At which pressure does the density of SrTe (rock salt) reach 5.24 g/cm³, within 0.02 g/cm³? Calculations with LDA in SIESTA 5.4.2 answer this. We can compute the crystal only at 0, 1, 2 and 4 GPa.

The search opens at 0 GPa with a result of 5.12 g/cm³.

The value so far is too low. Since pressure raises the density, the next run moves to 1 GPa, which gives 5.24 g/cm³. That meets the target of 5.24 g/cm³ within the tolerance, so no further runs are needed.